From a set of 14 crystals of 5 elements, a crystal with a volume per atom of 17.56 Å³, allowing a deviation of 0.40 Å³, is to be found. Each candidate is calculated individually in VASP at the PBE+D3(BJ) level.

The candidates are listed below together with their mean atomic mass, which is known beforehand.

```
candidate             mean atomic mass (u)
Zr2TaSnSe3S5 (P3m1)                   73.3
AlIn7Te2Se3S3 (P3m1)                  88.7
Al2AsPSe4S4 (P-4)                     50.3
NbVW2SeS7 (Pm)                        67.9
In3Sb3Te2SeS6 (Cm)                    82.4
VWMo2S3O5 (Cm)                        50.2
BiSb2AsTe3Se3 (Pm)                   114.7
Bi2Sb2Te2SeS3 (Cm)                   109.2
GaInSb2Te2Se4 (Cm)                    99.9
AlGaIn2TeSe3 (Cm)                     86.4
PtSnTe2SeS (P3m1)                    113.3
BiSb3Te2Se2S2 (Cm)                   105.2
NbReWMoS8 (Pmm2)                      67.9
Bi2Sb2TeSe3S2 (Pm)                   109.0
```

The choice of candidates is guided by earlier results for crystals of 5 elements, in which a higher mean atomic mass mostly goes with a larger volume per atom.

The calculation of BiSb2AsTe3Se3 is carried out first and gives 28.36 Å³.

A lower mean atomic mass is sought in the next candidate because the last result lies above the target. This leads to NbVW2SeS7, with 67.9 u, which gives 17.74 Å³.

The target is thereby met within the tolerance, and this crystal is taken as the one looked for.